At which pressure does the lattice parameter b of Na3Sb (Pmm2) hit 5.35 Å, within 0.01 Å? We find out by running PBEsol calculations in VASP 6.6.1. For this study, runs are limited to 0, 1, 2 and 4 GPa, with nothing in between.

The first run, at 2 GPa, gives 5.29 Å. So far the result is too low. We know that pressure usually shortens the lattice parameters, so that points to 0 GPa as the next setting. It gives 5.41 Å.

A straight line through the last two runs reaches the target at about 1.0 GPa. The nearest available setting is 1 GPa, which gives 5.35 Å. Good enough: it is inside the tolerance band around 5.35 Å, so no further runs are needed.